At which biaxial strain in the (001) plane does Sc4InN5 (I4/m) reach a minimum direct gap of 3.261 eV, within 0.007 eV? We answer that by running PBE0 calculations in VASP 6.6.1. For the structures, we started from ones relaxed with r2SCAN. The runs are limited to -1.5, -0.75, 0, +0.75 and +1.5 %, with nothing in between.

Starting at +1.5 %, we get 3.295 eV. Here the first run already used the outermost setting and landed too high. With only one side left to try, we take +0.75 %, and the result is 3.260 eV.

That lands inside the tolerance around the target of 3.261 eV, so we stop. Interpolated between the runs, the setting for exactly 3.261 eV would be around +0.771 %.